The question is which biaxial strain in the (001) plane brings the volume per atom of GaAl3N4 (P-43m) to 10.69 Å³ within 0.02 Å³. It is answered by runs with MACE-MPA-0 in MACE. Results can be obtained at -3, -2, -1 and 0 % only.

The search starts at 0 %. The result is 10.91 Å³. So far the value is too high. It is known that stretching a crystal usually gives it more volume. This points to −2 % as the next setting. The result is 10.70 Å³. This is within the tolerance of the target. The search ends with two runs in total.